Tuning the mean nearest-neighbour distance of CdSe (wurtzite) by share of Cd replaced by Zn

Here we look for the share of Cd replaced by Zn at which the mean nearest-neighbour distance of CdSe (wurtzite) equals 2.6338 Å, within 0.0100 Å, based on PET-OMAD-S calculations in UPET 0.3.1. Runs are available only at the following settings: 0, 25, 50, 75 and 100 %.

The first run, at 50 %, gives 2.4919 Å. The value is below the target, and a single run cannot tell the direction. A second run at 75 % gives 2.4639 Å. The result got further from the target, so the next try is at 0 %, on the other side, with a result of 2.6334 Å. That is within the tolerance, so the search ends here.